## How the work function of CoAg (WC type) depends on thickness of a film with (11-20) faces

I ran PBEsol in GPAW 26.7.0 to find the thickness of a film with (11-20) faces at which CoAg (WC type) reaches a work function of 4.52 eV. The tolerance was 0.01 eV. At the moment the only settings I can compute are 4, 5.3, 6.7 and 8 Å.

I started at 5.3 Å. That gives 4.42 eV. That lies below the target. A second run at 4 Å was needed to find the direction. It gives 4.52 eV. This is close enough to 4.52 eV. The search ends after two runs.